# Searching crystals that contain sulfur for a wanted volume per atom

We want to find which of 15 crystals that contain sulfur has a volume per atom of 36.524 Å³, within 0.500 Å³. We calculate the volume per atom for one candidate at a time with PET-OMat-S in UPET 0.3.1. Before the search, we collect the known mean atomic mass of every candidate in a table.

| candidate | mean atomic mass (u) |
|---|---|
| Mn2NiS4 (spinel) | 42 |
| NdFeS3 (cubic perovskite) | 59 |
| In2TeS4 (I4/m) | 69 |
| Hf2Sn2Te3Se4S (P1) | 110 |
| HoS (rock salt) | 98 |
| Zn6Se5S (P3m1) | 68 |
| GaFe4S8 (F-43m) | 42 |
| Mg3Zn3SeS5 (P3m1) | 42 |
| SiGe2SnS8 (C2) | 46 |
| CdZnS2 (R3m) | 60 |
| Mg8Te3Se4S (P3m1) | 58 |
| CaMg2Sn2S5 (I4/mmm) | 49 |
| Ti2S3O (Amm2) | 35 |
| Cu6SeS5 (Cm) | 52 |
| HfSnSO2 (P4/mmm) | 72 |

Earlier results for crystals that contain sulfur show that those with a higher mean atomic mass mostly have a larger volume per atom. I use this to guide the choice.

The search opens with Cu6SeS5, which gives 17.430 Å³. To raise the result, we look for a crystal with a higher mean atomic mass. Hf2Sn2Te3Se4S, at 110 u, gives 36.830 Å³. That is close enough to 36.524 Å³, and the search ends with this crystal.